At which pressure does Ag2CO3 (C2/m) reach a minimum direct gap of 0.73 eV, within 0.01 eV? We settle this with r2SCAN calculations done in VASP 6.6.1. The available settings are 0, 2.5, 5 and 7.5 GPa, and any answer must come from this list.

At 0 GPa, the starting point, the result is 0.80 eV. The first run already used the setting at the end of the range, and its value came out too high. Only settings on one side remain, so the next run used 5 GPa, which gave 0.73 eV. That result falls inside the tolerance, and the search ends after two runs.